# Finding the pressure that gives HfSeS (P-3m1) the wanted minimum optical phonon frequency

Goal: the pressure that brings the minimum optical phonon frequency of HfSeS (P-3m1) to 36.63 cm⁻¹, within 1.00 cm⁻¹. Each run is a calculation with LDA in VASP 6.6.1. Runs are possible only at the following settings: 0, 2, 4 and 8 GPa.

At 0 GPa the result is 24.10 cm⁻¹. The starting point was the extreme setting, and the value it produced was too low. Because no setting lies further out, the remaining candidates are all on one side. Running 2 GPa gives 32.20 cm⁻¹.

A linear estimate from the last two points puts the target near 3.1 GPa. I run at 4 GPa, the closest setting, and get 37.30 cm⁻¹. The target of 36.63 cm⁻¹ is now met within the tolerance, so the search ends after three runs.

The runs described so far are listed below in the order in which they were done.

```json
[
  {"pressure (GPa)": 0, "min. optical phonon at Γ (cm⁻¹)": 24.10},
  {"pressure (GPa)": 2, "min. optical phonon at Γ (cm⁻¹)": 32.20},
  {"pressure (GPa)": 4, "min. optical phonon at Γ (cm⁻¹)": 37.30}
]
```